**Tuning the longitudinal speed of sound of K2S (antifluorite) by pressure**

Using Quantum ESPRESSO 7.5 with PBEsol, we searched for the pressure that brought the longitudinal speed of sound of K2S (antifluorite) to 5.06 km/s, within a tolerance of 0.04 km/s. Only the settings 0, 2, 4, 6 and 8 GPa were available for the calculations.

The starting point was 0 GPa, with a result of 4.27 km/s. An extreme setting was used first, and its result was too low. This left settings on one side only. Of these, 2 GPa was calculated next, with a result of 4.58 km/s. A linear estimate from the last two runs placed the target near 5.1 GPa. The run at 6 GPa, the closest available setting, yielded 4.96 km/s. The last step went in the right direction but not far enough, so the next run was made further on, at 8 GPa. It gave 5.07 km/s. This met the target of 5.06 km/s within the tolerance, completing the search after four runs.

For reference, the complete set of runs is tabulated below in the order of execution.

```
pressure (GPa)  longitudinal speed of sound (km/s)
0                                             4.27
2                                             4.58
6                                             4.96
8                                             5.07
```